At which strain along [11-20] under uniaxial stress does Ga2In2Se3S (P3m1) reach a band gap of 0.62 eV, within 0.01 eV? PBE+D3(BJ) calculations in VASP 6.6.1 answer this. Runs can be made at -3, -2, -1 and 0 % only.

A first run at 0 % yields 0.43 eV. Since the first run, at an end setting, already gave a value that is too low, only one side is left. Next: -1 %, giving 0.50 eV. Drawing a straight line through the last two results gives roughly -2.7 %. The closest setting, -3 %, yields 0.62 eV. This lies within the tolerance. Done after three runs.